We seek a crystal with a density of states near the Fermi level of 0.611 states/eV per atom, within 0.030 states/eV per atom, among 12 crystals that contain selenium. Each candidate is calculated in turn with WC, using GPAW 26.7.0. All calculations start from structures that had been relaxed with PBEsol.

The mean atomic mass is already known for every candidate. The table below lists it.

| candidate | structure | mean atomic mass (u) |
|---|---|---|
| V2SeO2 | I4_1md | 42.6 |
| InSe | Pnma | 96.9 |
| V3Te2Se | P-6m2 | 81.2 |
| CoPdSeO | R3m | 65.1 |
| TiSnSe | P3m1 | 81.8 |
| VAgSeO | Pmm2 | 63.4 |
| CdSnSe2 | P4/mmm | 97.3 |
| V2Se5 | I4/mmm | 71.0 |
| HfSnSe4 | Cmmm | 102.2 |
| LiFeSe2 | I4_1/amd | 55.2 |
| K2ZrWSe6 | P4/mmm | 82.7 |
| CoSe | NiAs type | 69.0 |

For crystals that contain selenium, the density of states near the Fermi level has mostly decreased as the mean atomic mass increased in earlier results. The choice of the next candidate follows this pattern.

First, InSe is examined. Its density of states near the Fermi level is 0.263 states/eV per atom. The result is below the target. Moving to a lower mean atomic mass leads to V2Se5, whose mean atomic mass is 71.0 u. The calculation gives 0.742 states/eV per atom. Fitting a straight line through the last two results points to a mean atomic mass of about 78.1 u. V3Te2Se is the closest candidate left, at 81.2 u, and gives 0.885 states/eV per atom. The rule of thumb fails for V3Te2Se, whose result lies further from the target. Other factors besides the mean atomic mass must play a role. The search proceeds. Since the result is too high, a candidate with a higher mean atomic mass is chosen. K2ZrWSe6 has a mean atomic mass of 82.7 u and gives 0.483 states/eV per atom. The value falls short of the target, so the search moves to a lower mean atomic mass. The next candidate, TiSnSe, has 81.8 u. It yields 0.598 states/eV per atom. This is the crystal that was looked for. No further candidate needs to be examined.